At which isotropic strain does the pressure of NaCl (rock salt) come to -1.52 GPa, within 0.10 GPa? We settle this by calculations with PBE in the unnamed code. Calculations are available only at the following settings: -3, -2.5, -1.5, -1, -0.5, +1, +1.5, +2 and +3 %.

The search opens with a run at +3 %, which gives -1.71 GPa.

The value so far is too low. Since compressing the lattice raises the pressure, the next setting to try is +2 %, which gives -1.22 GPa. The two neighbouring settings +2 % and +3 % bracket the target of -1.52 GPa, and neither comes within the tolerance. The nearer result belongs to +3 % and equals -1.71 GPa. Drawing a straight line between the two results suggests that the target would be reached at about +2.61 %.